Among 12 films that contain silicon, one with an electron affinity of 1.567 eV, within 0.100 eV, is sought. Candidates are calculated one at a time with r2SCAN in VASP.

The band gap of each candidate is known from earlier calculations:

| candidate | crystal structure | film | band gap (eV) |
|---|---|---|---|
| MgSiN2(11-20) | R-3m | 5.7 Å | 2.732 |
| SiGe3(11-20) | R3m | 7.9 Å, H-capped | 1.432 |
| LiSi2N3(110) | Cmc2_1 | 4.6 Å | 3.786 |
| Si2Ge3Sn(100) | Pmn2_1 | 8.1 Å, H-capped | 1.394 |
| Sr2HfSiO6(110) | Fm-3m | 8.2 Å | 1.585 |
| SiGe2(100) | Imma | 4.0 Å, H-capped | 2.379 |
| Si5C(100) | I-4m2 | 7.1 Å, H-capped | 0.380 |
| ZrSiC2(11-20) | R3m | 6.6 Å | 0.929 |
| Si2GeN4(010) | P2_1/m | 4.4 Å | 0.929 |
| SiSn(001) | Pmma | 18.3 Å, H-capped | 0.273 |
| TiSiO4(100) | C2/m | 4.4 Å | 1.925 |
| Si2GeC5(010) | Cm | 6.0 Å | 0.583 |

Earlier results for films that contain silicon show that a larger band gap mostly goes with a smaller electron affinity. This guides the choice among the candidates.

1. Sr2HfSiO6(110) comes first and gives 3.726 eV.
2. This is too high, so a crystal with a larger band gap comes next: LiSi2N3(110), with 3.786 eV. It gives 1.615 eV.

The result is within the tolerance, and this crystal is the one sought.